## Finding the shear strain between [001] and [110] that gives Ni6PdPt (P4/mmm) a set mean nearest-neighbour distance

At which shear strain between [001] and [110] would the mean nearest-neighbour distance of Ni6PdPt (P4/mmm) come to 2.5305 Å, within 0.0020 Å? We answered this with PBEsol runs in the unnamed plane-wave code. Runs were possible only at 0, +1.12, +2.25 and +3.38 %.

A first run at +3.38 % gave 2.5104 Å.
With the first run at one end of the range and its value too low, the remaining settings all lay on one side. We ran +2.25 % next and obtained 2.5209 Å.
From a straight line through the last two points, the target lay at about +1.2 %. The run at +1.12 %, the nearest setting, gave 2.5312 Å.
This met the target of 2.5305 Å within the tolerance after three runs in total.

The table below lists all runs described above, in the order in which they were made.

| strain (%) | mean nearest-neighbour distance (Å) |
|---|---|
| 3.38 | 2.5104 |
| 2.25 | 2.5209 |
| 1.12 | 2.5312 |